Goal: a lattice parameter a of 6.554 Å for ZrTiSe4 (P2/m), within 0.020 Å, by varying the share of Se replaced by Bi. All runs use r2SCAN+D3(BJ) in the unnamed code. Calculations can be run at 0, 6.25, 12.5 and 25 % and at no other settings.

The search starts at 12.5 % with a result of 6.236 Å.

This is too low, and one run does not show which way to go, so a second run is made at 25 %. It gives 6.553 Å.

With this result inside the tolerance, the search for 6.554 Å is complete.